Problem: find the biaxial strain in the (100) plane for which the in-plane stress of Ru2SnPb3O9 (P4/mmm) equals -3.2 GPa within a tolerance of 0.6 GPa. Calculations use PBEsol in the unnamed code. Consider only -2, -1, +1 and +2 %, since runs at any other setting are not possible here.

At +1 %, the calculation yields 3.3 GPa. The value so far is too high. Since more stretching needs more tensile stress, the next setting is -2 %. It gives -6.8 GPa.

A linear estimate based on the last two runs gives about -0.9 %. At -1 %, the nearest available setting, the result is -3.2 GPa. The value is accepted. In total, three runs were made.